Search over strain along [100] under uniaxial stress for a target mean nearest-neighbour distance of Ba2HfTiO6 (P4/mmm)

For Ba2HfTiO6 (P4/mmm), the strain along [100] under uniaxial stress is varied until the mean nearest-neighbour distance comes to 2.1830 Å, within 0.0007 Å. The calculations use PBE in GPAW 26.7.0. The available settings are -2.25, -1.5, -0.75 and 0 %, and runs at any other setting are not possible.

Run 1, at 0 %: 2.1964 Å.

Because stretching a crystal usually moves its atoms apart, a value that is too high calls for a move toward −0.75 %. That run gives 2.1919 Å.

The last two results, joined by a straight line, reach the target at about −2.23 %. At −2.25 %, the nearest available setting, the result is 2.1830 Å.

This matches the target within tolerance. Three runs in total.